Finding a crystal with a chosen elastic constant C12 among crystals that contain lead

Our search covers 11 crystals that contain lead. The target is an elastic constant C12 of 30 GPa with a tolerance of 4 GPa. Each step is one calculation with PBEsol in GPAW 26.7.0.

Earlier calculations give the volume per atom of each candidate. The table below lists these values.

```
candidate,structure,volume per atom (Å³)
NbRhPb,half-Heusler,19.963
MgHgPb2As4,I-4,29.298
GePbB2O6,R-3,11.033
PbClF,P4/nmm,19.754
Ba2TiPbO6,P4mm,14.263
Pt3Pb,Cu3Au type,16.813
Ca2PbN2,I4/mmm,17.077
CuPbO2,P4/mmm,13.464
Pb4Te3Se,P4/mmm,32.053
SnPbSeS,R3m,25.853
Sc3PbB,Pm-3m,19.796
```

For crystals that contain lead, earlier results suggest a pattern. Where the volume per atom is larger, the elastic constant C12 is mostly lower. We let this guide the search.

We begin with CuPbO2. Its elastic constant C12 comes out as 134 GPa.

We are above the target, so the next crystal should have a larger volume per atom. SnPbSeS fits, with 25.853 Å³, and gives 29 GPa.

That value is near enough to the target, and we stop here with this crystal.